For MgTiO3 (P4mm), the question is which pressure yields a lattice parameter c of 3.95 Å within 0.02 Å. Calculations with LDA, carried out in SIESTA, provide the answer. Calculations are available only at the following settings: 0, 5, 10 and 15 GPa.

A first calculation at 0 GPa gives a value of 4.31 Å.

The current value is too high, and the physics offers a clear guide here: pressure usually shortens the lattice parameters. Following this, the search turns to 5 GPa, where the value is 4.13 Å.

Fitting a straight line to the last two results gives an estimate of about 10.0 GPa. The nearest available choice is 10 GPa, where the calculation returns 4.02 Å.

From a linear estimate based on the last two runs, the target should lie near 13.2 GPa. A run at the nearest available setting, 15 GPa, gives 3.96 Å.

With the result now inside the tolerance, the search ends. It required four runs in all.